We look for the biaxial strain in the (001) plane at which ScInSiGeO7 (P1) has a minimum direct gap of 3.263 eV. A deviation of up to 0.004 eV is accepted. The calculations use PBEsol in GPAW. All structures had already been relaxed with r2SCAN. This is a different method from the one used for the values. The only settings that can be computed are -1, -0.5, 0, +0.5 and +1 %.

The first setting tried is 0 %. The calculation gives 3.229 eV. The value so far is too low. The direction of change is not yet known. A run at -1 % is made to find it. It gives 3.265 eV. The result lies within the tolerance. The search took two runs in total. By interpolation, the setting for exactly 3.263 eV is about -0.944 %.